**Which biaxial strain in the (100) plane yields the wanted density in CdCu2SiTe4 (I-42m)**

The goal is the biaxial strain in the (100) plane at which CdCu2SiTe4 (I-42m) has a density of 6.104 g/cm³, to within 0.010 g/cm³. Each run uses LDA in SIESTA. Only -4.5, -3, -1.5 and 0 % are open to calculation.

The first setting tried is 0 %. It yields 5.964 g/cm³. The value so far is too low. Since stretching a crystal usually lowers its density, the next setting is -3 %. It gives 6.106 g/cm³. This meets the target, 6.104 g/cm³, within the tolerance. The search took two runs. The exact value 6.104 g/cm³ would fall at roughly -2.96 %, by interpolation between runs.